Which strain along [1-100] under uniaxial stress gives TaNbP2 (P-6m2) a mean nearest-neighbour distance of 2.5432 Å, within 0.0008 Å? Calculations with PBE in VASP 6.6.1 will tell us. Our options for the calculation are -3, -2, -1 and 0 %. Any answer has to be one of these.

First we try −2 %, which gives 2.5314 Å. Here is the reasoning. The value is too low, and stretching a crystal usually moves its atoms apart. Following that, we pick −1 % and get 2.5370 Å. A linear estimate from the last two runs points to about +0.1 %. Taking the nearest available setting, 0 %, we get 2.5427 Å. That is within the tolerance, so we stop.

Now lining up the runs in the order they were made gives the following table.

```
strain (%)  mean nearest-neighbour distance (Å)
−2                                       2.5314
−1                                       2.5370
0                                        2.5427
```